# Searching crystals that contain barium for a given transverse speed of sound

Among 12 crystals that contain barium, one is sought whose transverse speed of sound is 2.32 km/s, within 0.09 km/s. Each candidate is calculated in turn, using PBEsol in VASP.

The mean atomic mass is already known for all candidates. It is given in the table below.

```
candidate          mean atomic mass (u)
BaMgO2 (P4/mmm)                    48.4
Ba2WMoO8 (I-4)                     56.9
BaF2 (fluorite)                    58.4
Ba2CuO3 (Immm)                     64.4
BaSrW2O8 (I-4)                     60.1
Ba2TiMnO6 (Fm-3m)                  47.3
BaSrHfTiO6 (I-4)                   54.7
Ba2TiSnO6 (Fm-3m)                  53.7
BaMg2Bi2 (P-3m1)                  120.8
BaPb3F8 (Pm-3m)                    75.9
BaSr3Sb2O (I4mm)                   94.2
BaSrZr2O6 (Fm-3m)                  50.3
```

The choice is guided by earlier results. For crystals that contain barium, those with a higher mean atomic mass mostly show a lower transverse speed of sound.

The search begins with BaMg2Bi2, which gives 1.93 km/s. The value is too low. So the search moves to a lower mean atomic mass. The next candidate is BaSr3Sb2O (94.2 u), which gives 2.26 km/s. This crystal is the one sought. The search took two runs.